Matching a target Debye temperature within crystals of space group P4/mmm

Which of 8 crystals of space group P4/mmm has a Debye temperature of 617.39 K within 20.00 K? The Debye temperature is calculated with MACE-MPA-0 in MACE, one candidate at a time.

Values of mean nearest-neighbour distance for all candidates, taken from earlier calculations, are as follows.

```
candidate	mean nearest-neighbour distance (Å)
SrZrAl2O6	1.9956
MoTe3O12	1.9084
Nb3W	2.8304
TiAlIr2	2.6738
Zn2AgAu	2.7681
Ba2ZrPbO6	2.3071
LaYTi2O6	2.1242
WTeO6	1.9187
```

For crystals of space group P4/mmm, earlier results indicate that the Debye temperature is mostly lower where the mean nearest-neighbour distance is larger. This guides the choice.

Zn2AgAu comes first and gives 173.08 K. A smaller mean nearest-neighbour distance should raise the result, so MoTe3O12 (1.9084 Å) is calculated next, giving 608.22 K. It is thus the crystal sought, identified after two runs.